Target: volume per atom equal to 26.456 Å³ within 0.500 Å³, among 15 crystals of space group P3m1. Method LDA, code CP2K, one candidate per run.

Known beforehand for each candidate is its mean atomic mass:

```
candidate	mean atomic mass (u)
ScBP2	29.43
TiSeS	52.97
SiGe11	68.92
MgZn2CdS4	49.46
Al2CuSnS5	44.06
AlGa2Sb2As	80.81
Ga3InTe4	104.30
Al2In2SbN3	55.92
Al2In2AsP3	56.43
AlGe2SbTe5	103.56
GaInSeS	73.89
CaAlSiH	24.04
In2BP3	55.56
Al2Ga3InAs6	68.96
Al2BN3	17.80
```

For crystals of space group P3m1, previous results show a trend: higher mean atomic mass, mostly larger volume per atom. The choice of candidates follows it. Starting with Ga3InTe4, the volume per atom comes out as 30.521 Å³. That is above target. Next is GaInSeS, with a lower mean atomic mass of 73.89 u. Result: 24.208 Å³. Linear estimate from the last two points: mean atomic mass about 84.72 u. Nearest candidate left: AlGa2Sb2As at 80.81 u. Result: 26.116 Å³. That is close enough to 26.456 Å³ to be within the tolerance, so this crystal is the one sought.